The maximum atomic spin moment of LaFeO3 (R-3c) as a function of the pressure

The aim here is to find the pressure at which LaFeO3 (R-3c) has a maximum atomic spin moment of 2.22 μB, to within 0.01 μB, using PBEsol in Quantum ESPRESSO 7.5. Runs can be carried out at 0, 4, 8 and 12 GPa but not in between or beyond these settings.

The first run, at 0 GPa, gives 2.45 μB. With the first run already at an end of the range and its value too high, there was just one direction left to go. Moving that way to 4 GPa gave 2.36 μB. A linear estimate from the last two results puts the target near 10.2 GPa. We therefore run at 12 GPa, the closest available setting, and obtain 2.22 μB. That is within the tolerance, so the search stops here.